The task is to find the biaxial strain in the (001) plane that brings the volume per atom of In6PtGe2O9 (Fm-3m) to 14.902 Å³ within 0.008 Å³. To this end, calculations were performed with SevenNet-l3i5 in SevenNet 0.13.0. The runs are restricted to 0, +0.5, +1 and +1.5 %, and no other settings are available.

The initial run was made at +1 % and produced 15.014 Å³. The value obtained so far is too high. Since stretching a crystal usually gives it more volume, the next run was made at +0.5 %, which gives 14.958 Å³. On a straight-line estimate through the last two results, the target lies at about 0.00 %. The next run was therefore made at 0 %, the nearest possible setting, and gave 14.902 Å³. The tolerance is met, and the search is accordingly closed.

The table below gives the complete record of runs, arranged in the order in which they were made.

| strain (%) | volume per atom (Å³) |
|---|---|
| 1 | 15.014 |
| 0.5 | 14.958 |
| 0 | 14.902 |